I wanted to find, among 9 crystals that contain germanium, one with a band gap of 2.514 eV give or take 0.070 eV. Each candidate was calculated in turn with MS2 in GPAW 26.7.0. The crystal structures come from a prior PBEsol relaxation.

The mean atomic mass is already known for every candidate, as listed below.

| candidate | mean atomic mass (u) |
|---|---|
| Hf2GeSn (R3m) | 137.08 |
| NbGeC2 (P3m1) | 47.39 |
| SiGeSn2O8 (P2/m) | 38.84 |
| Li2WGeS6 (R3) | 46.27 |
| GeTeO4 (Cmmm) | 44.04 |
| Hf3Fe3Ge2Pb (P-62m) | 117.27 |
| Si6GeSn (P3m1) | 44.98 |
| NbWMo2Ge8 (Pmmm) | 87.47 |
| Ge3N4 (P31c) | 39.13 |

For crystals that contain germanium, earlier results show that those with a higher mean atomic mass mostly have a smaller band gap, so I used that to guide the choice.

I started with Li2WGeS6, which gives 0.174 eV. That is too low. The next candidate has a lower mean atomic mass. It is Ge3N4, at 39.13 u, and it gives 2.546 eV. This is the one, and the search ends here.